Here we search 14 films with (001) faces for an electron affinity of 4.05 eV, allowing 0.10 eV either way. Every calculation is an r2SCAN run in the unnamed code, made for one candidate before moving on.

The following table lists the mean nearest-neighbour distance of the candidates, as found in earlier calculations.

| candidate | crystal structure | film | mean nearest-neighbour distance (Å) |
|---|---|---|---|
| ZrTiO4(001) | P2/c | 12.7 Å | 1.934 |
| PbSeO3(001) | P2_1/m | 12.8 Å | 1.863 |
| GaInO3(001) | C2/m | 11.8 Å | 1.889 |
| InCl(001) | Cmcm | 11.3 Å | 2.799 |
| Ga2O3(001) | C2/m | 22.6 Å | 1.851 |
| TiO2(001) | Pnma | 4.5 Å | 1.849 |
| NaSb(001) | P2_1/c | 5.5 Å | 3.017 |
| YSc2N3(001) | Cmcm | 11.7 Å | 2.214 |
| LiAgF4(001) | P2_1/c | 12.1 Å | 1.887 |
| Li2TiF6(001) | P4_2/mnm | 13.6 Å | 1.888 |
| RbCl(001) | rock salt | 13.4 Å | 3.281 |
| SrMoO4(001) | I4_1/a | 12.2 Å | 1.902 |
| CaC2(001) | I4/mmm | 12.7 Å | 1.683 |
| Ba2CuP2O8(001) | C2/m | 6.6 Å | 1.733 |

We are guided by earlier results for films with (001) faces: within this group, a larger mean nearest-neighbour distance mostly goes with a smaller electron affinity. We begin with YSc2N3(001), and its electron affinity is found to be 2.87 eV. The result is below the target. The next candidate should have a smaller mean nearest-neighbour distance, and PbSeO3(001), at 1.863 Å, gives 2.09 eV. Contrary to the rule of thumb, PbSeO3(001) takes us further from the target. Clearly the mean nearest-neighbour distance does not settle the matter alone, and we continue. Since the value is too low, we choose CaC2(001), with a smaller mean nearest-neighbour distance of 1.683 Å, and obtain 4.31 eV. A linear estimate from the last two results points to a mean nearest-neighbour distance of roughly 1.704 Å. Among those not yet tried, Ba2CuP2O8(001) lies nearest with 1.733 Å, and we obtain 4.02 eV. This is the crystal we were looking for, so the search ends here.